**Finding the pressure that gives TaVN2 (P-6m2) a chosen density**

The task is to find the pressure at which TaVN2 (P-6m2) has a density of 11.903 g/cm³, within 0.020 g/cm³, using LDA in ABINIT 10.8.3. The choice is limited to 0, 3, 6 and 12 GPa, since runs are possible only there.

The first result, at 0 GPa, is 11.553 g/cm³. So far the result is too low, and pressure raises the density. The search therefore continues with 6 GPa, giving 11.737 g/cm³. A linear estimate from the last two runs puts the target near 11.4 GPa. The closest available setting is 12 GPa, which gives 11.911 g/cm³. The result is within the tolerance, and no further run is needed.